Locating the biaxial strain in the (001) plane at which NbInO4 (Cmmm) reached the desired effective hole mass

Calculations with PBEsol in VASP 6.6.1 were made to find at which biaxial strain in the (001) plane the effective hole mass of NbInO4 (Cmmm) would come to 1.876 mₑ, with a tolerance of 0.005 mₑ. Only the settings -1, 0, +1 and +2 % were open to calculation.

The search began at 0 %, where the value came out at 1.910 mₑ.

The value was too high. Since one run alone did not indicate the direction, a second one followed at -1 %, giving 1.878 mₑ.

It fell within the tolerance, so the search stopped at this point.